Which of 11 crystals that contain sulfur has an elastic constant C44 of 40.33 GPa, within 1.00 GPa? The elastic constant C44 is calculated with PBEsol in the unnamed plane-wave code, one candidate at a time.

We begin from earlier calculations, which give the following volume per atom for the candidates.

| candidate | volume per atom (Å³) |
|---|---|
| CeS (rock salt) | 21.98 |
| Cu2ZnSnS4 (I-42m) | 19.40 |
| VS2 (rutile) | 16.69 |
| MnS (rock salt) | 15.22 |
| TiS2 (rutile) | 18.92 |
| PbS (rock salt) | 25.70 |
| Ba2ZrTiS6 (Fm-3m) | 23.01 |
| YS (rock salt) | 20.35 |
| ZnAg2SnS4 (I-42m) | 22.25 |
| LaS (rock salt) | 24.46 |
| BaTiS3 (cubic perovskite) | 21.51 |

Among crystals that contain sulfur, a larger volume per atom mostly goes with a lower elastic constant C44, according to earlier results. We use this to choose the next candidate.

For the first candidate, PbS, the calculation gives 19.90 GPa. To bring the value up, we pick a crystal whose volume per atom is smaller: BaTiS3, at 21.51 Å³. The result is 39.63 GPa. This crystal meets the target of 40.33 GPa within the tolerance, so it is the one we wanted.